Picking one of the crystals of space group I-42m by its volume per atom

The aim is to find, among 13 crystals of space group I-42m, one with a volume per atom of 26.7 Å³, to within 0.6 Å³. Candidates are calculated one after another with LDA, using GPAW 26.7.0. The table below gives the known mean atomic mass of each candidate.

| candidate | mean atomic mass (u) |
|---|---|
| BaCaTi2O6 | 36.91 |
| TiSn3O8 | 44.33 |
| Mg2GaAgS4 | 44.31 |
| Mg2AlCuSe4 | 56.88 |
| ZnCu2SiS4 | 43.60 |
| AlIn3Sb4 | 107.31 |
| Na2SrGeS4 | 41.81 |
| Al4AsP3 | 34.47 |
| LuScAl2O6 | 36.99 |
| AlGaCu2S4 | 44.00 |
| Al4As3P | 45.46 |
| CdAu2SnS4 | 94.16 |
| In4As3P | 89.38 |

To choose among the candidates, we use what earlier results show for crystals of space group I-42m: a higher mean atomic mass mostly comes with a larger volume per atom.

The search begins with AlIn3Sb4, whose volume per atom is 31.9 Å³.

Too high, so a lower mean atomic mass is wanted next. In4As3P, with 89.38 u, gives 26.5 Å³.

The result is within the tolerance. This is the crystal we were searching for.